The question is which of 14 crystals of space group R-3 has a volume per atom of 10.1 Å³, within 0.3 Å³. The volume per atom is calculated with MACE-MPA-0 in MACE 0.3.16, one candidate at a time.

For all candidates, the mean atomic mass is known beforehand, as shown below.

```
candidate    mean atomic mass (u)
CaLa2MnO6                   46.88
Ti3SnO8                     32.53
CuSnO3                      46.05
La4AlGa3O12                 49.19
GaCuC2O6                    25.33
PdPt3Sb8                   138.81
Ba2SrRuO6                   55.93
CaMgSi2O6                   21.65
Bi2TeO6                     71.28
LaY3O6                      50.16
V6Mo                        57.37
IrRu3Se8                    93.93
Sc3AlO6                     25.78
FeNiGe2O6                   35.58
```

Among crystals of space group R-3, a higher mean atomic mass has in earlier results mostly gone with a larger volume per atom, which served as a guide in choosing the next candidate.

The search begins with FeNiGe2O6, which gives 11.4 Å³. The result lies above the target, and the search moves to a lower mean atomic mass. For GaCuC2O6 (25.33 u) the calculation yields 10.1 Å³. This crystal is therefore the one that was sought, and the search ended there.